# Searching crystals that contain gallium for a given band gap

Using HSE06@PBE in GPAW, we go through 11 crystals that contain gallium one at a time, looking for a band gap of 3.57 eV within 0.09 eV. The geometries come from an earlier relaxation with r2SCAN. For each candidate we already know the mean atomic mass, shown in the table below.

<table>
<tr><th>candidate</th><th>structure</th><th>mean atomic mass (u)</th></tr>
<tr><td>Al2Ga2InP5</td><td>Cm</td><td>46.31</td></tr>
<tr><td>AlGaInN3</td><td>Cm</td><td>42.26</td></tr>
<tr><td>AlGa5N6</td><td>P31m</td><td>38.30</td></tr>
<tr><td>Ga4InP5</td><td>Cm</td><td>54.86</td></tr>
<tr><td>Ga2CdSe4</td><td>I-4</td><td>81.11</td></tr>
<tr><td>Ga7BP8</td><td>Pm</td><td>46.67</td></tr>
<tr><td>Al2GaN3</td><td>C222</td><td>27.62</td></tr>
<tr><td>HfGa2MoO8</td><td>Cm</td><td>45.16</td></tr>
<tr><td>AlGa3SbAs3</td><td>Cm</td><td>72.83</td></tr>
<tr><td>GaInP2</td><td>R3m</td><td>61.62</td></tr>
<tr><td>GaBSbAs</td><td>R3m</td><td>69.30</td></tr>
</table>

Among crystals that contain gallium, a higher mean atomic mass mostly goes with a smaller band gap, according to earlier results. That helps us pick the next candidate. Our first calculation, for GaInP2, gives 1.40 eV. Since the result is below the target, we pick AlGa5N6, with a lower mean atomic mass of 38.30 u. Result: 3.57 eV. Close enough to 3.57 eV. This crystal is the one we were after.